**Which biaxial strain in the (100) plane gives SiGe3O8 (Cmmm) the wanted mean nearest-neighbour distance**

This entry looks for the biaxial strain in the (100) plane at which SiGe3O8 (Cmmm) has a mean nearest-neighbour distance of 1.847 Å, within 0.001 Å. The runs use PET-OMat-S in UPET. The choice of setting is limited to 0, +0.5, +1 and +1.5 %.

Starting at +0.5 % gives a value of 1.851 Å. The value so far is too high. It is known that stretching a crystal usually moves its atoms apart. The next setting is therefore 0 %. It gives 1.846 Å. This is within the tolerance of the target. The search ends.